Calculations with MACE-MPA-0, done in MACE 0.3.16, are used to find the pressure at which the lattice parameter a of CsInSO (Pmm2) comes to 3.603 Å, within a tolerance of 0.008 Å. For reference, the available settings are 0, 1.5, 3 and 4.5 GPa, and no others.

Starting at 0 GPa, the calculation gives 3.719 Å. The value so far is too high. Since pressure usually shortens the lattice parameters, the next run moves to 1.5 GPa, which gives 3.666 Å. A straight line through the last two runs reaches the target at about 3.3 GPa. The nearest available setting is 3 GPa, which gives 3.619 Å. Continuing in the same direction, the next run is at 4.5 GPa, with a result of 3.577 Å. The search ends without a match. The target of 3.603 Å lies between the results for 3 GPa and 4.5 GPa, two neighbouring settings, but neither is within the tolerance. The closest is 3 GPa, with 3.619 Å. A straight line between the two results reaches the target at about 3.6 GPa.

Each run mentioned above is listed here, from first to last.

| pressure (GPa) | a (Å) |
|---|---|
| 0 | 3.719 |
| 1.5 | 3.666 |
| 3 | 3.619 |
| 4.5 | 3.577 |